### The biaxial strain in the (100) plane that gives NaLi3H4 (Pmmm) a chosen in-plane stress

For NaLi3H4 (Pmmm), the aim is to locate the biaxial strain in the (100) plane at which the in-plane stress equals -0.619 GPa within 0.100 GPa. The runs below were done with PBE in VASP. For this question the available runs cover -1.5, -0.75, +0.75 and +1.5 % only.

At -1.5 %, the starting point, the calculation yields -1.375 GPa. So far the result is too low. It is known that more stretching needs more tensile stress, so -0.75 % is the natural next step, and it gives -0.671 GPa. With this the result falls inside the tolerance, so no further runs are needed.